**Matching a target elastic constant C13 within crystals that contain indium**

Among 14 crystals that contain indium, you look for an elastic constant C13 of 60.4 GPa, with a tolerance of 3.0 GPa. The calculations run one by one in UPET with PET-OMat-S.

Earlier calculations give the mean nearest-neighbour distance for every candidate. We collect these values in the following table.

| candidate | structure | mean nearest-neighbour distance (Å) |
|---|---|---|
| Y2AlInN4 | P-4m2 | 2.136 |
| Al2Ga3In3As8 | P3m1 | 2.531 |
| Al2Ga2In3P7 | R3m | 2.420 |
| In3AsP2 | P-4m2 | 2.603 |
| AlIn2As3 | P3m1 | 2.575 |
| ScIn3C3 | P-6m2 | 2.173 |
| In2BP3 | I-4m2 | 2.325 |
| In4Sb2PN | R3m | 2.542 |
| Sc3InN4 | P4/mmm | 2.244 |
| Ta4AlInC2 | P-6m2 | 2.375 |
| CrInFeO4 | R3m | 2.044 |
| LuGaIn2O6 | P-6m2 | 2.087 |
| In5As4N | I-4m2 | 2.551 |
| GaInSe3 | P6_3/mmc | 2.634 |

We pick candidates with a simple rule that holds for crystals that contain indium: a larger mean nearest-neighbour distance usually comes with a lower elastic constant C13.

For Sc3InN4, the first candidate, you obtain 112.4 GPa. Since the value exceeds the target, In5As4N comes next, with a larger mean nearest-neighbour distance of 2.551 Å. It gives 43.6 GPa. A linear estimate from the last two results points to a mean nearest-neighbour distance near 2.476 Å. The closest remaining candidate is Al2Ga3In3As8 (2.531 Å), which yields 27.3 GPa. With Al2Ga3In3As8, the value moves the wrong way. The mean nearest-neighbour distance does not tell the whole story, so you keep searching. Since the value falls short of the target, In2BP3 comes next, with a smaller mean nearest-neighbour distance of 2.325 Å. It gives 60.2 GPa. That matches the target of 60.4 GPa, and the search ends after four runs.